**How I found the biaxial strain in the (0001) plane for a chosen volume per atom in MnFe2 (CdI2 type)**

To find the biaxial strain in the (0001) plane that brings the volume per atom of MnFe2 (CdI2 type) to 12.03 Å³ (within 0.03 Å³), I ran a series of MEAM calculations in LAMMPS 22 Jul 2025. Runs are only possible at -1.5, -0.75, 0, +0.75 and +1.5 %, so I'll stick to those.

At 0 % the first calculation gives 11.91 Å³. The result so far is too low, and stretching a crystal usually gives it more volume. That points to +1.5 %, and the run there gave 12.18 Å³.

A linear estimate from the last two runs gives roughly +0.67 %, so the next run was at +0.75 %, the closest I can do, with 12.05 Å³. This one is on target: +0.75 % gives 12.05 Å³. In total I needed three runs.